A search of crystals that contain titanium for a specified longitudinal speed of sound

The task was to identify which of 12 crystals that contain titanium has a longitudinal speed of sound of 9.17 km/s within 0.30 km/s. The longitudinal speed of sound was computed successively for individual candidates with MACE-MPA-0 in MACE.

The following table gives the mean nearest-neighbour distance of the candidates, taken from earlier calculations.

```json
[
  {"candidate": "HfTiCo4Ge4 (Cmmm)", "mean nearest-neighbour distance (Å)": 2.424},
  {"candidate": "Ti2MoSi4Ge2 (C222)", "mean nearest-neighbour distance (Å)": 2.561},
  {"candidate": "TiO2 (rutile)", "mean nearest-neighbour distance (Å)": 1.960},
  {"candidate": "HfTiN (Pmn2_1)", "mean nearest-neighbour distance (Å)": 2.147},
  {"candidate": "TiNbTe2Se2 (Pm)", "mean nearest-neighbour distance (Å)": 2.640},
  {"candidate": "HfTi2N2O (I4mm)", "mean nearest-neighbour distance (Å)": 2.126},
  {"candidate": "TiAlAgTe4 (I-4)", "mean nearest-neighbour distance (Å)": 2.673},
  {"candidate": "TiAlBi2O6 (R3)", "mean nearest-neighbour distance (Å)": 2.033},
  {"candidate": "Ti2Nb2MoC5 (R-3m)", "mean nearest-neighbour distance (Å)": 2.195},
  {"candidate": "TiTaGe2 (R-3m)", "mean nearest-neighbour distance (Å)": 2.575},
  {"candidate": "Ca3TiO5 (I4/mcm)", "mean nearest-neighbour distance (Å)": 2.088},
  {"candidate": "HfTiMo2N2 (Pm)", "mean nearest-neighbour distance (Å)": 2.094}
]
```

Among crystals that contain titanium, a larger mean nearest-neighbour distance has mostly been found together with a lower longitudinal speed of sound in earlier results, and the selection of candidates was guided accordingly.

We began with TiAlBi2O6, for which the longitudinal speed of sound is 4.59 km/s. With the value below the target, the search moved to TiO2, a crystal with a smaller mean nearest-neighbour distance (1.960 Å), which gives 9.02 km/s. As this value matches the target within the tolerance, the search ends with this crystal, after two runs in total.